### Search for a target band gap among crystals that contain potassium

The search looks among 10 crystals that contain potassium for one with a band gap of 4.0 eV, within 0.2 eV. Candidates are calculated one by one with LDA in GPAW. All calculations use crystal structures relaxed previously with r2SCAN.

The mean atomic mass is already known for each candidate:

```json
[
  {"candidate": "KLaZr2O6", "structure": "P4/mmm", "mean atomic mass (u)": 45.6},
  {"candidate": "K4HgP2", "structure": "R-3m", "mean atomic mass (u)": 59.8},
  {"candidate": "K4CdSb2", "structure": "R-3m", "mean atomic mass (u)": 73.2},
  {"candidate": "K2TaBiO6", "structure": "Amm2", "mean atomic mass (u)": 56.4},
  {"candidate": "K2SiF6", "structure": "Fm-3m", "mean atomic mass (u)": 24.5},
  {"candidate": "KCaCO3F", "structure": "P-6m2", "mean atomic mass (u)": 22.6},
  {"candidate": "K2SnI6", "structure": "Fm-3m", "mean atomic mass (u)": 106.5},
  {"candidate": "KMnAgCl6", "structure": "P312", "mean atomic mass (u)": 46.1},
  {"candidate": "K6ZnSe4", "structure": "P6_3mc", "mean atomic mass (u)": 56.0},
  {"candidate": "KGeAsO", "structure": "R3m", "mean atomic mass (u)": 50.7}
]
```

For crystals that contain potassium, earlier results link the mean atomic mass to the band gap: where the mean atomic mass is higher, the band gap is mostly smaller. The choice of candidates follows this. K2TaBiO6 comes first and gives a band gap of 0.0 eV. The target lies above this value, so KCaCO3F, at a lower mean atomic mass of 22.6 u, is calculated next: 4.1 eV. This crystal meets the target of 4.0 eV, so the search stops here.